Aim of this experiment: find the biaxial strain in the (001) plane that brings the density of Y2Si2O7 (P2_1/c) to 4.131 g/cm³ (tolerance 0.005 g/cm³). Method: PBEsol, as implemented in Quantum ESPRESSO 7.5. Keep in mind that calculations are possible at -2.25, -1.5, -0.75 and 0 % and at no other settings.

The first run, at -2.25 %, gives 4.165 g/cm³. Known from physics: stretching a crystal usually lowers its density. With the current value too high, the search moves to -1.5 % and obtains 4.134 g/cm³. That is close enough to the target, and no further run is needed.